## Finding the biaxial strain in the (001) plane that gives NiPt3 (Cu3Au type) a chosen density

At which biaxial strain in the (001) plane does the density of NiPt3 (Cu3Au type) reach 18.26 g/cm³, to within 0.01 g/cm³? We answer this with PBE calculations in the unnamed plane-wave code. Only the settings -0.5, 0, +0.5 and +1 % are available for runs.

Our first run is at -0.5 %. It yields 18.40 g/cm³.

Because stretching a crystal usually lowers its density, a value that is too high calls for 0 % next. This run gives 18.33 g/cm³.

From the last two runs, a linear estimate places the target at about +0.50 %. At +0.5 %, the nearest available setting, we obtain 18.26 g/cm³.

This is within the tolerance, so the search ends here.